We search among 10 crystals that contain oxygen for one whose band gap equals 2.8 eV to within 0.1 eV. Each candidate is calculated in turn, using DD-r2SCANH+SOC in the unnamed code. Before these calculations, the crystal structures had been relaxed with a different method, namely HSE06. The following table gives the known mean atomic mass of each candidate.

```
candidate  structure  mean atomic mass (u)
Cu2PbO2     I4_1/amd                 73.26
Zn2SiSnO6         R3                 37.35
LaCuO2          R-3m                 58.61
Sr3MgO4        Pm-3m                 43.90
SrCu4PbO4      I-4m2                 61.30
BaSr3O4        Pm-3m                 58.02
HfZn2SnO6         R3                 52.40
Zn2GeSnO6         R3                 41.81
SrCu2O2     I4_1/amd                 49.34
TiZn2SnO6         R3                 39.33
```

The choice of candidates is guided by what earlier results show for crystals that contain oxygen, namely that those with a higher mean atomic mass mostly have a smaller band gap.

1. We start with TiZn2SnO6, for which the calculation gives 5.2 eV.
2. Since the value lies above the target, we turn to a crystal with a higher mean atomic mass, namely LaCuO2 with 58.61 u, and obtain 4.5 eV.
3. Because the last value is too high, the next candidate should have a higher mean atomic mass. Cu2PbO2, at 73.26 u, is chosen and yields 1.4 eV.
4. Since the value lies below the target, we turn to a crystal with a lower mean atomic mass, namely SrCu4PbO4 with 61.30 u, and obtain 2.1 eV.

At this point the search comes to an end without finding the crystal it was after. Both the guiding rule and the earlier results indicate a mean atomic mass between 58.61 u and 61.30 u, but among the candidates not yet tried there is none whose mean atomic mass lies between these bounds. The closest of the computed values was that of SrCu4PbO4, namely 2.1 eV.